Using PBE in VASP, we searched for the biaxial strain in the (001) plane giving a density of 4.27 g/cm³ for CaMnO2 (C2/m), to within 0.01 g/cm³. The available runs covered -2.4, -1.6, -0.8 and 0 % and no other settings.

At 0 %, the first result was 4.23 g/cm³.

The value was too low. Since stretching a crystal usually lowers its density, the next run used -1.6 %, which gave 4.32 g/cm³.

From a straight line through the last two points, the target lay at about -0.71 %. The run at -0.8 %, the nearest setting, gave 4.27 g/cm³.

This met the target of 4.27 g/cm³ within the tolerance after three runs in total.